We search 11 crystals of space group P-43m for one whose effective hole mass equals 0.61 mₑ within 0.03 mₑ. Each candidate requires a calculation with r2SCAN, carried out in VASP 6.6.1. Structural relaxation was carried out beforehand, with PBEsol. The following table gives the band gap of the candidates, as obtained in earlier calculations.

\begin{tabular}{lr}
\hline
candidate & band gap (eV) \\
\hline
GaB3P4 & 0.56 \\
Sr4GeBr4 & 0.43 \\
Si3PbC4 & 2.38 \\
Ga3BP4 & 1.37 \\
Si3C5 & 1.65 \\
Mg4GeBr4 & 1.14 \\
InB3N4 & 3.88 \\
Si3Ge5 & 0.67 \\
Ge3C5 & 1.24 \\
Mg3CdO4 & 2.63 \\
Na5Li3Te4 & 3.04 \\
\hline
\end{tabular}

Since earlier results for crystals of space group P-43m show that a larger band gap mostly comes with a larger effective hole mass, the candidates are chosen with this in mind.

Starting with GaB3P4, the effective hole mass is found to be 0.24 mₑ. Since the value lies below the target, Ga3BP4 follows, with its larger band gap of 1.37 eV. It yields 0.31 mₑ. The value is below the target, which points to a larger band gap. Accordingly, Si3PbC4 (band gap 2.38 eV) is calculated and gives 0.61 mₑ. With this value the target of 0.61 mₑ is met within the tolerance, and this crystal is taken as the one sought.